Finding the share of Nb replaced by Ba that gives Nb (bcc) a set density of states near the Fermi level

We want the share of Nb replaced by Ba at which the density of states near the Fermi level of Nb (bcc) reaches 1.273 states/eV per atom, within 0.010 states/eV per atom. r2SCAN calculations in the unnamed plane-wave code answer this. The runs exist for 0, 3.12, 6.25 and 12.5 %, and for no other settings.

The first run, at 6.25 %, gives 1.254 states/eV per atom. Too low. To find the direction we need a second point. At 3.12 % the result is 1.308 states/eV per atom. No setting meets the target of 1.273 states/eV per atom. The settings 3.12 % and 6.25 % are neighbours, and the target lies between their results. Neither result falls within the tolerance. The closest is 6.25 %, with 1.254 states/eV per atom. A straight line between the two results reaches 1.273 states/eV per atom at about 5.1 %.